Substitution energy among point defects in crystals that contain scandium

Goal: among 10 point defects in crystals that contain scandium, find one with a substitution energy of 1.00 eV, within 0.10 eV. Substitution energy is calculated one candidate at a time with r2SCAN+SOC in the unnamed code.

For each candidate, distance to the site's neighbours is already known from earlier calculations:

| candidate | crystal structure | defect | mean distance to neighbours (Å) |
|---|---|---|---|
| Sc2AlSi2 | P4/mbm | Ge-doped, cell of 30 atoms | 2.659 |
| ScN | rock salt | Cd-doped, cell of 54 atoms | 2.372 |
| ScAl2 | cubic Laves | Zr-doped, cell of 24 atoms | 3.153 |
| Sc3InN2 | P6_3/mmc | C-doped, cell of 36 atoms | 2.258 |
| Sc | fcc | Hf-doped, cell of 27 atoms | 3.218 |
| Sc5Ge3 | P6_3/mcm | Hf-doped, cell of 32 atoms | 2.865 |
| Sc7P3 | P6_3mc | W-doped, cell of 40 atoms | 2.619 |
| Sc2C | CdI2 type | Na-doped, cell of 27 atoms | 2.570 |
| Sc4C3 | I-43d | Y-doped, cell of 56 atoms | 2.382 |
| Sc9ZrIn2 | P4/mmm | Hf-doped, cell of 24 atoms | 3.199 |

For point defects in crystals that contain scandium, a larger distance to the site's neighbours has mostly gone with a lower substitution energy in earlier results. That trend steers the selection. Run 1, C-doped Sc3InN2: 2.53 eV. This is too high, so a crystal with a larger distance to the site's neighbours comes next: Na-doped Sc2C, whose distance to the site's neighbours is 2.570 Å. It gives 2.37 eV. Result too high. Next candidate Hf-doped Sc5Ge3, distance to the site's neighbours 2.865 Å, larger than before. Result 0.52 eV. Result too low. Next candidate Ge-doped Sc2AlSi2, distance to the site's neighbours 2.659 Å, smaller than before. Result 0.99 eV. This crystal is the one the search was looking for.